Our candidates are 12 crystals that contain arsenic. The goal is a maximum zone-centre phonon frequency without LO shift of 607.2 cm⁻¹, within 10.0 cm⁻¹. Each calculation uses r2SCAN in VASP 6.6.1 and covers one crystal. From earlier calculations, each candidate has a known mean nearest-neighbour distance. The table collects them.

```
candidate   structure  mean nearest-neighbour distance (Å)
Ga3AsPN          Imm2                                2.214
Al2GaSbAs2       P3m1                                2.490
GaAlAs2         P-4m2                                2.455
InBSbAs           R3m                                2.280
In4AsP3         P-43m                                2.572
KMgAs          P4/nmm                                2.962
Mg3BiAs2P       P-6m2                                2.557
AlIn2AsP2        P3m1                                2.478
AlGa2As2P        P3m1                                2.409
Al3B2As3P2        R3m                                2.197
Al2GaAsP2        Imm2                                2.387
GaIn4AsP4         R3m                                2.507
```

To choose, we use what earlier results show for crystals that contain arsenic. Those with a larger mean nearest-neighbour distance mostly have a lower maximum zone-centre phonon frequency without LO shift.

We begin with Al3B2As3P2 and get 743.3 cm⁻¹.

We are above the target. So we look for a larger mean nearest-neighbour distance. AlGa2As2P, at 2.409 Å, gives 415.9 cm⁻¹.

From the last two results, a straight line points to a mean nearest-neighbour distance of roughly 2.285 Å. We take InBSbAs, with 2.280 Å, as the closest. It gives 603.7 cm⁻¹.

The search is over after three runs: this crystal is the one we were looking for.